The aim is to find, by calculation with PET-MAD-S 1.6 in UPET 0.3.1, the share of Ga replaced by B for which the volume per atom of GaAlN2 (P3m1) equals 10.839 Å³ within 0.100 Å³. Calculations are available at 0, 33.3, 66.7 and 100 % and at no other settings.

A first calculation is made at 100 % and returns 8.208 Å³. Since the first run sat at a limit of the range and undershot, the remaining candidates all lie on one side. Of these, 66.7 % comes next, with a result of 8.898 Å³.

The last step went in the right direction but not far enough, so the next run goes further, to 0 %. It gives 10.904 Å³. This lies within the tolerance of the target, and the search ends after three runs.